### TaSe2 (single layer): finding the right biaxial strain in its plane for a target film height

We want the film height of TaSe2 (single layer) at 3.28 Å, within 0.01 Å, and need the biaxial strain in its plane that gets us there. Method: PET-OMAD-S, program: UPET 0.3.1. The available settings are limited to -1.2, 0, +1.2 and +2.4 %, and the answer must be sought among these.

Starting point +1.2 %, result 3.32 Å.

Too high so far. To see which direction helps, a second run at -1.2 %: 3.38 Å.

From a straight line through the two latest results, the target should be near +2.8 %. At +2.4 %, the closest option, the result is 3.29 Å.

Close enough to 3.28 Å, so we're done.